This study identifies, by calculation, the biaxial strain in the (100) plane required for the band gap of TiO2 (C2/m) to equal 2.65 eV within 0.01 eV. All runs use PBE as implemented in CP2K. The crystal structures had previously been relaxed with PBEsol. No settings other than -0.75, 0, +0.75 and +1.5 % were included in the calculations.

Starting at 0 %, we obtain 2.78 eV.

The value is too high. Since one run alone does not show which way to proceed, a further run is made at +1.5 %, which yields 2.65 eV.

Agreement with 2.65 eV is thus achieved within the tolerance, concluding the search after two runs.